# Picking one of the films that contain copper by its electron affinity

The question here is which of 9 films that contain copper has an electron affinity of 4.466 eV, within 0.080 eV. The electron affinity is calculated with PBE in SIESTA, one candidate at a time. The crystal structures were relaxed beforehand with a different method, PBEsol. The table below lists the band gap for each candidate, taken from earlier calculations.

| candidate | crystal structure | film | band gap (eV) |
|---|---|---|---|
| InCu3O2(0001) | R-3m | 13.1 Å | 0.31 |
| AlIn2Cu3O6(010) | C2/m | 4.7 Å | 0.33 |
| InCuSe2(110) | I-42d | 6.1 Å | 0.72 |
| LuCuS2(11-20) | P3m1 | 7.6 Å | 1.74 |
| TiCdCu2S4(100) | I-42m | 5.4 Å | 1.38 |
| AlCuTe2(11-20) | P3m1 | 8.5 Å | 0.98 |
| CuAgI2(11-20) | P3m1 | 10.8 Å | 1.78 |
| CuScO2(11-20) | P6_3/mmc | 8.0 Å | 2.21 |
| Li2AlCuAs2(11-20) | R3m | 4.1 Å | 1.34 |

For films that contain copper, earlier results suggest that the band gap and the electron affinity mostly move in opposite directions: a larger band gap tends to mean a smaller electron affinity. I chose the candidates with this in mind.

1. The first calculation, for CuAgI2(11-20), gave 3.236 eV.
2. Too low, so the search moved to a smaller band gap. The next candidate, AlCuTe2(11-20) with 0.98 eV, gave 4.109 eV.
3. From the two latest results, a straight line suggests a band gap of roughly 0.65 eV. Among the remaining candidates, InCuSe2(110) is closest with 0.72 eV. Its result was 4.456 eV.

That matches the target of 4.466 eV within the tolerance, so this is the crystal I was looking for. It took three runs to find it.